Dependence of the Fermi velocity of TaNbAsP (Imm2) on biaxial strain in the (010) plane

A search was made for the biaxial strain in the (010) plane that brought the Fermi velocity of TaNbAsP (Imm2) to 3.67 ×10⁵ m/s, within 0.02 ×10⁵ m/s, using calculations with PBEsol in GPAW. No settings other than -1.5, 0, +1.5 and +3 % could be used for the runs.

Starting at 0 %, the calculation gave a value of 3.51 ×10⁵ m/s. This was lower than the target. A single result did not show in which direction to move, so the calculation was repeated at +3 %, which gave 3.31 ×10⁵ m/s.

Drawing a straight line through the two most recent results gave an estimate of about −2.4 %. At −1.5 %, the nearest setting available, the value was 3.67 ×10⁵ m/s. As this was within the tolerance, the search stopped at that point.

The runs were made in the order shown in the table below.

```
strain (%)  mean Fermi velocity (×10⁵ m/s)
0                                     3.51
3                                     3.31
−1.5                                  3.67
```